Among 12 crystals that contain carbon, we seek one whose effective hole mass is 1.126 mₑ within 0.040 mₑ, calculating candidates one by one with HSE06 in the unnamed plane-wave code. Earlier calculations give the band gap of each candidate, as listed in the table below.

```json
[
  {"candidate": "Be2C", "structure": "antifluorite", "band gap (eV)": 1.92},
  {"candidate": "Mg3BeC2", "structure": "Pn-3m", "band gap (eV)": 1.39},
  {"candidate": "CuCSN", "structure": "R3m", "band gap (eV)": 3.53},
  {"candidate": "YInCO", "structure": "P6_3mc", "band gap (eV)": 1.99},
  {"candidate": "Ga4C3", "structure": "R-3m", "band gap (eV)": 1.10},
  {"candidate": "CdHgC2N4", "structure": "P-3m1", "band gap (eV)": 2.15},
  {"candidate": "Hf2CN4", "structure": "P-3m1", "band gap (eV)": 3.53},
  {"candidate": "Cu4SeC4S3N4", "structure": "R3m", "band gap (eV)": 3.40},
  {"candidate": "Ca3MgC4N8", "structure": "R-3m", "band gap (eV)": 4.80},
  {"candidate": "MgCN2", "structure": "R-3m", "band gap (eV)": 5.15},
  {"candidate": "MgZn3C4N8", "structure": "R-3m", "band gap (eV)": 3.40},
  {"candidate": "MgBe7C4", "structure": "P-43m", "band gap (eV)": 1.72}
]
```

Among crystals that contain carbon, a larger band gap has generally gone together with a larger effective hole mass in earlier results. The search makes use of this.

First in line is CuCSN, with a calculated effective hole mass of 0.685 mₑ.

This is too low, so a crystal with a larger band gap is taken next: MgCN2, whose band gap is 5.15 eV. It gives 1.116 mₑ.

This crystal therefore meets the requirement, and the search is complete.